**Matching a desired elastic constant C12 among crystals of two elements**

Which of 14 crystals of two elements has an elastic constant C12 of 61 GPa, within 4 GPa? To find out, the elastic constant C12 is calculated with optB88-vdW in SIESTA, one candidate at a time.

For every candidate, the volume per atom is known from previous calculations, as the following table shows.

| candidate | volume per atom (Å³) |
|---|---|
| HgTe (wurtzite) | 36.6 |
| SrGe2 (I4/mmm) | 29.6 |
| Ti2Co (antifluorite) | 16.1 |
| MoP (WC type) | 14.8 |
| ZrO2 (fluorite) | 11.2 |
| MoTe2 (P6_3/mmc) | 26.5 |
| CdO (rock salt) | 13.5 |
| GaN (zinc blende) | 11.9 |
| HgCl2 (R-3m) | 26.4 |
| TiPt3 (Cu3Au type) | 15.4 |
| MgCl2 (R-3m) | 22.5 |
| PtS2 (CdI2 type) | 19.1 |
| HgTe (P3_121) | 31.6 |
| TaTe4 (P4/mcc) | 31.2 |

In earlier calculations on crystals of two elements, a larger volume per atom has mostly been accompanied by a lower elastic constant C12, which gives the search a sensible direction.

1. The calculation begins with ZrO2 and returns 101 GPa.
2. Since the value is above the target, the search moves to a crystal with a larger volume per atom, namely Ti2Co (16.1 Å³), which gives 96 GPa.
3. That is too high, so the next candidate should have a larger volume per atom: MgCl2, with 22.5 Å³. It gives 17 GPa.
4. Joining the last two results with a straight line points to a volume per atom of about 18.9 Å³. Among those still untried, PtS2 (19.1 Å³) is nearest, and its result is 59 GPa.

This is within the tolerance of the target value, so this crystal is the answer.